Selecting from crystals that contain yttrium by effective electron mass

The task was to identify, among 10 crystals that contain yttrium, a crystal with an effective electron mass of 1.02 mₑ ± 0.03 mₑ. I calculated candidates one by one using r2SCAN in VASP. The geometries come from a prior relaxation with PBEsol.

Earlier calculations provide the band gap for all candidates. I list them here.

<table>
<tr><th>candidate</th><th>structure</th><th>band gap (eV)</th></tr>
<tr><td>YAlO3</td><td>R-3c</td><td>5.7</td></tr>
<tr><td>LuYAl2O6</td><td>R32</td><td>6.0</td></tr>
<tr><td>Y2ScAlO6</td><td>I4/m</td><td>3.9</td></tr>
<tr><td>YAuTe2</td><td>P3m1</td><td>0.4</td></tr>
<tr><td>Y2ScGaN4</td><td>C2/m</td><td>1.0</td></tr>
<tr><td>Y2GaBN4</td><td>Pm</td><td>2.1</td></tr>
<tr><td>YAlInN3</td><td>P2_1</td><td>2.5</td></tr>
<tr><td>YScO3</td><td>P-3m1</td><td>4.1</td></tr>
<tr><td>Y2O3</td><td>P-3m1</td><td>4.7</td></tr>
<tr><td>YSc2AlN4</td><td>P2/m</td><td>0.7</td></tr>
</table>

I guide the choice by a trend seen in earlier results for crystals that contain yttrium: those with a larger band gap mostly have a larger effective electron mass. I began with LuYAl2O6, whose effective electron mass I calculated as 1.22 mₑ. To bring the value down, I picked Y2O3, with a smaller band gap (4.7 eV), and got 0.78 mₑ. Linear estimate: band gap of about 5.4 eV. Nearest remaining candidate: YAlO3, 5.7 eV. Result: 1.02 mₑ. This crystal is the one I was looking for.